The question was which of 9 crystals that contain platinum had an elastic constant C44 of 243.9 GPa, within 2.0 GPa. I calculated the elastic constant C44 for one candidate at a time with r2SCAN in VASP.

Values of volume per atom for all candidates were available from earlier calculations, as follows:

| candidate | volume per atom (Å³) |
|---|---|
| CoPtSi (half-Heusler) | 13.6 |
| PtW3 (Pm-3n) | 15.8 |
| LaPt2Sn (P4/mmm) | 21.5 |
| Rb2PtH6 (Fm-3m) | 17.1 |
| PtRhSi (half-Heusler) | 14.8 |
| Pt3Ge (Cu3Au type) | 15.2 |
| Pt3Pb (Cu3Au type) | 17.2 |
| PtRu3 (Cu3Au type) | 14.0 |
| Pt3Sn (Cu3Au type) | 16.4 |

Among crystals that contain platinum, earlier results showed volume per atom and elastic constant C44 mostly moving in opposite directions: a larger volume per atom usually meant a lower elastic constant C44. This guided the choice. My first pick was Rb2PtH6, with a result of 8.0 GPa. Since the value was too low, I went for PtRu3, with a smaller volume per atom of 14.0 Å³. It came out at 243.1 GPa. With this crystal inside the tolerance, the search was complete after two runs.